The question is at which biaxial strain in the (010) plane the minimum direct gap of NbVO5 (Cm) reaches 1.94 eV, within 0.01 eV. I answered it with PBEsol calculations in GPAW. Only the following settings are available for the runs: -1.2, 0, +1.2 and +2.4 %.

A first calculation at +2.4 % comes out at 2.05 eV. Too high on the first try, and that try was already at one end of the range. So the remaining candidates all lie on one side, and the next run uses 0 %, giving 2.00 eV.

We moved toward the target but didn't reach it, so I continued to -1.2 %, which gives 1.94 eV. The result is within the tolerance around the target, which ends the search after three runs.

To keep things easy to follow, all runs are collected below in the order they were done.

```
strain (%)	minimum direct gap (eV)
2.4	2.05
0	2.00
-1.2	1.94
```